This section determines the share of Si replaced by Mg at which Si7Ge (Cm) has a distance to the site's neighbours of 2.579 Å, within 0.006 Å, using r2SCAN in VASP 6.6.1. Only the following settings are available for the runs: 0, 3.57, 7.14 and 14.29 %.

A first run at 14.29 % results in 2.662 Å.

Because the opening run already used the outermost setting and came out too high, the search could move in one direction only. The next run used 3.57 %, with the result 2.562 Å.

With the target bracketed by 3.57 % and 14.29 %, the run at 7.14 % follows, giving 2.578 Å.

The target of 2.579 Å is met within the tolerance, and no further runs are needed.

By interpolation, the value of exactly 2.579 Å corresponds to about 7.23 %.